We look for a crystal with a maximum zone-centre phonon frequency without LO shift of 336 cm⁻¹ within 6 cm⁻¹ among 8 crystals of space group I-4. Each candidate gets its own PET-OMat-S calculation in UPET. From earlier calculations we already know the bulk modulus of every candidate. The table collects these values.

| candidate | bulk modulus (GPa) |
|---|---|
| MgZnCd2Se4 | 46.7 |
| AlGa4Sb5 | 46.7 |
| CdCuGe2P4 | 71.5 |
| AlGa4P5 | 76.3 |
| Cd4HgTe5 | 33.8 |
| Si9Sn | 79.8 |
| ScTlAg2S4 | 50.9 |
| VGaCu2Se4 | 61.7 |

Among crystals of space group I-4, a higher bulk modulus mostly goes with a higher maximum zone-centre phonon frequency without LO shift, according to earlier results. This guides our choice of candidates.

We start with Cd4HgTe5, which gives 140 cm⁻¹. The value lies below the target, so the next candidate has a higher bulk modulus: VGaCu2Se4 at 61.7 GPa, giving 278 cm⁻¹. Fitting a straight line to the last two results places the target at a bulk modulus of about 73.4 GPa. CdCuGe2P4, at 71.5 GPa, is the closest of those left, and its result is 354 cm⁻¹. We now compare the remaining candidates with the range that the search rule and the results define: a bulk modulus between 61.7 GPa and 71.5 GPa. None of them lies inside it, and the search closes here. The nearest value so far is 354 cm⁻¹, for CdCuGe2P4.